The task is to tune the biaxial strain in the (11-20) plane for Si2GeC3 (P6_3mc) until its volume per atom is 10.71 Å³, give or take 0.02 Å³. Each run is a PBE calculation in GPAW 26.7.0. Only -2.4, -1.6, -0.8 and 0 % can be used as settings.

The search begins at 0 %, where the value is 11.12 Å³.

So far the value is too high. Physics helps here: stretching a crystal usually gives it more volume. The next run therefore uses -1.6 % and gives 10.83 Å³.

The linear estimate from the last two runs is about -2.26 %. We take -2.4 %, the closest available setting. The result is 10.70 Å³.

The tolerance is met, and no further run is needed.